At which pressure does the minimum direct gap of ZrSnPb2O6 (Amm2) reach 3.278 eV within 0.020 eV? Determined by calculations with r2SCAN in GPAW. The available settings are limited to 0, 3, 6 and 9 GPa.

Starting at 3 GPa, the result is 3.166 eV.

The result is too low, but a single run does not give the direction. At 6 GPa: 3.285 eV.

That matches 3.278 eV within tolerance, and the search stops here, after two runs.

Exactly 3.278 eV lies at about 5.82 GPa, interpolated between runs.